The goal was to identify which of 13 antimony-doped crystals has a substitution energy of 0.638 eV to within 0.060 eV. For this purpose, the substitution energy was calculated with PBE in GPAW, one candidate after another. The table below lists the change in volume per atom of each candidate, as known from earlier calculations.

| candidate | crystal structure | defect | change in volume (%) |
|---|---|---|---|
| Pt3SiGe | Cmcm | Sb-doped, cell of 30 atoms | 1.7 |
| PdSe2 | Pa-3 | Sb-doped, cell of 24 atoms | 0.9 |
| Si3Ge | R-3 | Sb-doped, cell of 32 atoms | 1.5 |
| MnSe | R-3m | Sb-doped, cell of 28 atoms | 2.1 |
| Si3Ge3C2 | R3m | Sb-doped, cell of 32 atoms | 3.6 |
| Cd2HgS3 | Imm2 | Sb-doped, cell of 30 atoms | 2.1 |
| Ga4InAs5 | R3m | Sb-doped, cell of 30 atoms | 1.5 |
| SnGeSiC | R3m | Sb-doped, cell of 32 atoms | 3.0 |
| Si2Ge3Sn | I-4m2 | Sb-doped, cell of 30 atoms | 0.9 |
| CdS | NiAs type | Sb-doped, cell of 36 atoms | 1.4 |
| BeGeAs2 | R3m | Sb-doped, cell of 28 atoms | 2.1 |
| KNaLi2Se2 | P4mm | Sb-doped, cell of 24 atoms | 4.1 |
| Si2GeC | Pmm2 | Sb-doped, cell of 32 atoms | 2.3 |

Earlier results for antimony-doped crystals show that those with a larger change in volume per atom mostly also have a higher substitution energy, and this trend guided the choice among the candidates. We began with Sb-doped Si3Ge, for which the calculation yields 0.481 eV. As the value lies below the target, the search continued with Sb-doped Pt3SiGe, which has a larger change in volume per atom of 1.7 % and gives 0.608 eV. This candidate is accordingly the crystal in question, which brought the search to an end.